# The mean nearest-neighbour distance of GaN (zinc blende) as a function of pressure

Using PBE in VASP 6.6.1, we search for the pressure at which GaN (zinc blende) has a mean nearest-neighbour distance of 1.969 Å, to within 0.001 Å. Calculations are available only at 0, 1.5, 3 and 4.5 GPa.

The first run, at 3 GPa, gives 1.959 Å.

It is known that pressure usually brings the atoms closer together. As the result was too low, the search moved to 0 GPa and obtained 1.970 Å.

The target of 1.969 Å is thus met within the tolerance, and the search stops here.

By interpolating between the runs, we estimate that exactly 1.969 Å corresponds to about 0.27 GPa.